## Si5GeN8 (Pm): effective electron mass controlled by biaxial strain in the (001) plane

We look for the biaxial strain in the (001) plane that brings the effective electron mass of Si5GeN8 (Pm) to 0.83 mₑ, within 0.01 mₑ, using GFN1-xTB calculations in tblite 0.8.0. The accessible settings are limited to -4.5, -3, -1.5 and 0 %.

The first run, at 0 %, gives 0.88 mₑ. An extreme setting was tried first, and its value is too high. The search therefore moves to the remaining side, starting with -1.5 %, which yields 0.83 mₑ. That is within the tolerance. The search stops here, after two runs.